This section looks among 8 crystals that contain barium for one whose band gap lies within 0.10 eV of 1.30 eV. Each candidate was calculated in turn with LDA in SIESTA. For each candidate, the formation energy was already available from earlier calculations. These values are as follows.

| candidate | formation energy (eV/atom) |
|---|---|
| Ba2BiSbO6 (C2/m) | -2.4575 |
| BaSrSi4 (P2/m) | -0.4884 |
| BaSrHf2O6 (Imm2) | -3.8979 |
| Ba3SrTa2O9 (P-3m1) | -3.5133 |
| Ba3SO2 (I4/mmm) | -2.6348 |
| BaCaLi2H6 (Fm-3m) | -0.7351 |
| BaSr3BiSb (Imm2) | -0.9282 |
| BaCaZr2O6 (Amm2) | -3.7315 |

Earlier results for crystals that contain barium show that those with a higher formation energy mostly have a smaller band gap, and I used this to guide the choice. A first calculation for Ba3SrTa2O9 gave 3.31 eV. To bring the value down, I chose BaSr3BiSb, whose formation energy is higher at -0.9282 eV/atom. Its result was 0.00 eV. To bring the value up, I chose Ba2BiSbO6, whose formation energy is lower at -2.4575 eV/atom. Its result was 1.60 eV. The search produced no crystal with the desired property. The closest value, 1.60 eV, was obtained for Ba2BiSbO6. According to the computed results and the selection rule, a suitable crystal should have a formation energy between -2.4575 eV/atom and -0.9282 eV/atom, but none of the candidates still untried has a formation energy in that range.